In this part I wanted to find out which of 12 films with (11-20) faces has a net spin moment per atom of 0.592 μB, within 0.070 μB. I calculated the net spin moment per atom for one candidate at a time with PBEsol in VASP. The following table shows the mean nearest-neighbour distance of the candidates, as known from earlier calculations.

```
candidate,crystal structure,film,mean nearest-neighbour distance (Å)
MnAlPt(11-20),P6_3/mmc,6.4 Å,2.5303
FeNiPt(11-20),P3m1,4.0 Å,2.4106
CrCdSe2(11-20),R3m,4.2 Å,2.4820
AlCo(11-20),WC type,8.1 Å,2.3683
MnPdTe2(11-20),P-3m1,8.3 Å,2.6559
CrAgTeSe(11-20),R3m,4.3 Å,2.4318
MnCdTe2(11-20),P3m1,6.8 Å,2.6862
NaCrS2(11-20),R-3m,3.5 Å,2.3901
GdZnSi(11-20),P-6m2,8.2 Å,2.5805
FePt(11-20),R-3m,4.0 Å,2.5157
TiTaSiGe(11-20),–,"7 Å, Ge at the surface",2.4988
Cr3Te2Se(11-20),P-6m2,7.6 Å,2.6364
```

For films with (11-20) faces, earlier results suggest that the net spin moment per atom is mostly larger when the mean nearest-neighbour distance is larger. I used this rule to pick candidates.

1. The first candidate I calculated was TiTaSiGe(11-20), and its net spin moment per atom came out as 0.019 μB.
2. This was too low, so I chose a crystal with a larger mean nearest-neighbour distance next: GdZnSi(11-20), whose mean nearest-neighbour distance is 2.5805 Å. It gave 2.438 μB.
3. A straight line through the last two results puts the target at a mean nearest-neighbour distance of about 2.5182 Å. Of the candidates left, FePt(11-20) (2.5157 Å) comes nearest, and it gave 1.720 μB.

In the end, the search gave no crystal in the range I needed. My results and the search rule placed the wanted mean nearest-neighbour distance between 2.4988 Å and 2.5157 Å, and none of the candidates still open to me has a value there. The nearest result I obtained belongs to TiTaSiGe(11-20), with 0.019 μB.